Dependence of the mean nearest-neighbour distance of Cd4Hg2Te5Se (P3m1) on biaxial strain in the (0001) plane

At which biaxial strain in the (0001) plane does the mean nearest-neighbour distance of Cd4Hg2Te5Se (P3m1) come to 2.7728 Å, within 0.0020 Å? The question is addressed by calculations with Stillinger-Weber, carried out in LAMMPS 22 Jul 2025. Calculations are available only at -2.4, -1.2, 0, +1.2 and +2.4 %, so the question can be answered only for these settings.

Starting at 0 %, the calculation returns 2.7539 Å.

It is known that stretching a crystal usually moves its atoms apart. With the current value too low, the search therefore continues at +2.4 %, where the result is 2.7728 Å. The result is close enough to the target value of 2.7728 Å, so the search ends after two runs.